Using the pressure to bring the lattice parameter b of Ag4Bi (Ccce) to a chosen value

We wanted to find the pressure at which Ag4Bi (Ccce) had a lattice parameter b of 15.1458 Å, give or take 0.0080 Å. For that we ran r2SCAN in VASP 6.6.1. Only the settings 0, 0.5, 1 and 1.5 GPa are admissible for the calculations.

At 0 GPa, the starting point, the calculation gave 15.2583 Å.

Since pressure usually shortens the lattice parameters, and our value was too high, we went to 1 GPa next. It came out at 15.1720 Å.

The linear estimate from the last two runs put the target at about 1.30 GPa, so we went to 1.5 GPa, the nearest available setting. That gave 15.1317 Å.

We had bracketed 15.1458 Å between the neighbouring settings 1 GPa and 1.5 GPa, but both results missed it by more than the tolerance. 1.5 GPa was the closer, with 15.1317 Å. If we drew a straight line between the two, it met the target at around 1.33 GPa.

The runs we described are gathered here in the order in which we carried them out.

| pressure (GPa) | b (Å) |
|---|---|
| 0 | 15.2583 |
| 1 | 15.1720 |
| 1.5 | 15.1317 |